## Finding the share of Mg replaced by Zn that gives MgSiN2 (Pna2_1) a target formation energy

The formation energy of MgSiN2 (Pna2_1) depends on the share of Mg replaced by Zn. Which share of Mg replaced by Zn gives -1.0783 eV/atom, within 0.0200 eV/atom? PBE calculations in VASP 6.6.1 are used to find out. Runs are available only at 0, 25, 50, 75 and 100 %.

The first run is at 0 %. It gives -1.1862 eV/atom. The first run used the setting at the end of the range, and its value was too low. Only settings on one side remain. The next run uses 25 % and gives -1.0872 eV/atom. This is within the tolerance. The search ends.